Here we search for the pressure that gives CaF2 (fluorite) a longitudinal speed of sound of 7.262 km/s, within 0.040 km/s, using PET-OMAD-S in UPET. Only the settings 0, 4, 8 and 16 GPa are available for runs.

The first run, at 16 GPa, gives 7.913 km/s. The first result, taken at an end of the range, was too high. That leaves settings on one side only, so we go on with 4 GPa, which yields 7.159 km/s. The results at 4 GPa and 16 GPa bracket the target. A run at 8 GPa, between the two, gives 7.249 km/s. This meets the target within the tolerance, and the search ends. Between the runs, exactly 7.262 km/s would lie at about 8.16 GPa, by interpolation.